## Searching crystals that contain magnesium for a given formation energy

The aim is to find, among 8 crystals that contain magnesium, a crystal with a formation energy of -1.73 eV/atom within 0.04 eV/atom. Candidates are calculated one after another with PBE+D3(BJ) in ABINIT. Already available for all candidates is the mean atomic mass, shown in the table.

| candidate | structure | mean atomic mass (u) |
|---|---|---|
| MgCl2 | CdI2 type | 31.74 |
| MgPbBr2Cl2 | Cm | 77.04 |
| MgTe | rock salt | 75.95 |
| Mg4I3Br5 | Cm | 73.12 |
| MgF2 | rutile | 20.77 |
| MgB2Cl8 | P-3m1 | 29.96 |
| MgI2 | CdI2 type | 92.70 |
| Mg4I7Br | P3m1 | 88.79 |

For crystals that contain magnesium, earlier results suggest that the mean atomic mass and the formation energy tend to rise together. Candidates with a higher mean atomic mass are therefore expected to have a higher formation energy.

The search begins with MgTe. Its formation energy is -0.84 eV/atom.

To bring the value down, the search moves to a lower mean atomic mass. With 31.74 u, MgCl2 is chosen, and it gives -2.01 eV/atom.

To bring the value up, the search moves to a higher mean atomic mass. With 73.12 u, Mg4I3Br5 is chosen, and it gives -1.60 eV/atom.

The search ends here without a match. From the results so far and the rule that guided the search, the wanted crystal should have a mean atomic mass between 31.74 u and 73.12 u, but none of the untried candidates falls in that range. The closest result came from Mg4I3Br5, at -1.60 eV/atom.